Calculations with PBE in VASP 6.6.1 were used to find the biaxial strain in the (001) plane at which BaZn2 (Imma) has a mean nearest-neighbour distance of 2.871 Å, within 0.001 Å. The accessible settings are restricted to -3, -2, -1 and 0 %.

At 0 %, the first calculation gave 2.891 Å. So far the result is too high. It is known that stretching a crystal usually moves its atoms apart. The search therefore moves to -2 %. There the value is 2.876 Å.

A straight line through the last two runs reaches the target at about -2.7 %. The nearest available setting is -3 %, which gave 2.872 Å. This lies within the tolerance of the target value. No further runs are needed.

A complete record of the runs, in the order in which they were made, is given in the table below.

| strain (%) | mean nearest-neighbour distance (Å) |
|---|---|
| 0 | 2.891 |
| -2 | 2.876 |
| -3 | 2.872 |